# Locating the pressure at which SnSe2 (CdI2 type) attains a required density

At which pressure does the density of SnSe2 (CdI2 type) come to 6.699 g/cm³ within 0.040 g/cm³? This was determined from a series of PET-OMat-S+D3(BJ) calculations performed with UPET 0.3.1. Runs are available at 0, 2, 4, 6 and 8 GPa and at no other settings.

A calculation at 0 GPa gives a value of 5.954 g/cm³.

Given that pressure raises the density, and that the value found so far is too low, the search continues at 2 GPa. The result there is 6.386 g/cm³.

A linear estimate based on the last two points places the target near 3.4 GPa. We therefore ran at 4 GPa, the closest setting available, and obtained 6.618 g/cm³.

The change is in the correct direction but too small. A run at 6 GPa, further along, gives 6.831 g/cm³.

Between the neighbouring settings 4 GPa and 6 GPa the result passes through the target of 6.699 g/cm³, but neither setting itself comes within the tolerance. The best available result is therefore that for 4 GPa, 6.618 g/cm³. On a linear interpolation, the target corresponds to about 4.8 GPa.